# Searching crystals that contain selenium for a target Debye temperature

A Debye temperature of 174 K is wanted, within 4 K. The candidates are 16 crystals that contain selenium. Each is calculated in turn, with MACE-MPA-0 in MACE. Earlier calculations give the following values of volume per atom for the candidates.

```
candidate,volume per atom (Å³)
Cd8Te3Se2S3 (Pm),30.870
CdPb3Te2Se2 (Cm),31.086
Cs4TeSe5 (Cm),41.858
Zn6Te2SeS3 (Pmm2),23.770
ZnAlSbSe (R3m),27.005
ZnHgSeS (Pmm2),25.207
YCuSeO (R3m),18.265
Mn2BeSeS2 (P3m1),19.925
Zn6TeSe4S (P3m1),24.125
Sc2ZrAs2Se2 (Pmmm),22.623
MnCrSe2 (Imm2),19.417
Ge4Te3Se (R3m),27.331
Cd2Cu2Ag2GeSnSe8 (C2),26.376
BaLiAgGeSe4 (I-4),26.755
Mg2Cd4Se3S3 (P3m1),27.235
Sn6SeS5 (P-3m1),25.564
```

Among crystals that contain selenium, a larger volume per atom has mostly been found together with a lower Debye temperature. The choice of candidates is guided by this.

The search begins with ZnHgSeS. It gives 195 K. The result is too high. A larger volume per atom is therefore sought. Ge4Te3Se is chosen (27.331 Å³), and it gives 177 K. This crystal meets the requirement. The search is finished after two runs.